**Finding the pressure at which InAgO2 (R-3m) reaches a target lattice parameter a**

The goal is a lattice parameter a of 3.1103 Å for InAgO2 (R-3m), within 0.0100 Å, by adjusting the pressure. The runs below were done with WC in SIESTA. Only the following settings can be run: 0, 5, 10 and 20 GPa.

At 0 GPa the result is 3.3015 Å. Here it helps to recall that pressure usually shortens the lattice parameters. The value is currently too high, so the next run uses 10 GPa and gives 3.1937 Å. Drawing a straight line through the last two points puts the target near 17.7 GPa. I used 20 GPa, the closest available setting, and got 3.1101 Å. That counts as a match for the target, and the search is finished after three runs.